Among 9 crystals that contain hafnium, a crystal with a mean nearest-neighbour distance of 2.258 Å, within 0.020 Å, is sought. Candidates are calculated one after the other with r2SCAN+SOC in the unnamed plane-wave code. The following table gives the mean atomic mass, already known, for each candidate.

| candidate | structure | mean atomic mass (u) |
|---|---|---|
| HfTa3Si2 | Fmm2 | 129.58 |
| HfZn2 | cubic Laves | 103.08 |
| YHfN2 | R-3m | 73.85 |
| HfTi2WSi4 | Pm | 71.30 |
| Hf2GaC | P6_3/mmc | 109.68 |
| HfN | rock salt | 96.25 |
| Hf3SnO8 | I-42m | 65.18 |
| HfO2 | I4/m | 70.16 |
| HfO2 | Pbca | 70.16 |

In choosing candidates, use is made of earlier results for crystals that contain hafnium, in which a larger mean nearest-neighbour distance was mostly found where the mean atomic mass was higher.

A first calculation was made for Hf2GaC, giving 2.429 Å. That is too high, so the next candidate should have a lower mean atomic mass: HfN, with a mean atomic mass of 96.25 u. It gives 2.262 Å. The result matches the target, 2.258 Å, and this crystal is accepted. The search is completed after two runs.